At which pressure does the density of CdSe (zinc blende) reach 5.8 g/cm³, within 0.1 g/cm³? Calculations with PBE in the unnamed plane-wave code answer this. Only the values -2, -1, 0, 0.9, 2.1, 4.5, 9, 15, 22.5 and 30 GPa can be sampled in the calculations.

At 0 GPa, the first run gives 5.3 g/cm³.

The last value was too low. It is known that pressure raises the density. This points to 2.1 GPa as the next setting. The run gave 5.6 g/cm³.

A linear estimate from the last two runs puts the target near 3.50 GPa. The closest setting is 4.5 GPa. It gives 5.8 g/cm³.

The result is within the tolerance, so the search stops. In total we made three runs.